**Setting the biaxial strain in the (010) plane to match a wanted mean nearest-neighbour distance for WPN3 (Amm2)**

The question here is at which biaxial strain in the (010) plane the mean nearest-neighbour distance of WPN3 (Amm2) reaches 1.7201 Å, within 0.0009 Å. We answer it with PBEsol calculations in VASP 6.6.1. Calculations are possible at -1, 0, +1 and +2 %, and at no other settings.

We start at 0 % and get 1.7097 Å. So far the value is too low, and stretching a crystal usually moves its atoms apart. That points to +1 % as the next setting, and it gives 1.7152 Å.

Going by a straight line through the two latest results, the target should be at roughly +1.9 %. So we take +2 %, the nearest available, and obtain 1.7207 Å. This meets the target within the tolerance. The search took three runs in total.